Task: find the strain along [010] under uniaxial stress at which the minimum direct gap of Li5PS4Cl2 (Amm2) reaches 3.208 eV, within 0.005 eV. Calculations with r2SCAN in GPAW 26.7.0 answer this. The answer must come from runs at -1.5, -0.75, 0, +0.75 and +1.5 %, since these are the only settings that can be computed.

A first calculation at -1.5 % yields 3.127 eV. The opening run at the end of the available range fell short of the target. With one side excluded, 0 % is tried next. It gives 3.182 eV.

A linear estimate from the last two runs puts the target at about +0.71 %. The run at +0.75 %, the closest setting, gives 3.209 eV. The result lies within the tolerance, and no further runs are needed.